The task is to determine the strain along [100] under uniaxial stress that brings the maximum zone-centre phonon frequency without LO shift of AlInAs2 (P-4m2) to 347.1 cm⁻¹, allowing a deviation of 0.5 cm⁻¹. Each run is an r2SCAN calculation in VASP. Consider only -1.6, -0.8, 0, +0.8 and +1.6 %, since runs at any other setting are not possible here.

We begin at 0 % and obtain 351.9 cm⁻¹. The first value lies above the target. A second run at −1.6 % is needed to find the direction, and it yields 356.6 cm⁻¹. From the last two runs, a linear estimate gives +1.63 %. The run at the nearest setting, +1.6 %, yields 347.2 cm⁻¹. The result is within the tolerance of the target value, so no further run is needed. The search took three runs.

All runs are tabulated below in the order performed.

| strain (%) | max. phonon at Γ, no LO shift (cm⁻¹) |
|---|---|
| 0 | 351.9 |
| −1.6 | 356.6 |
| 1.6 | 347.2 |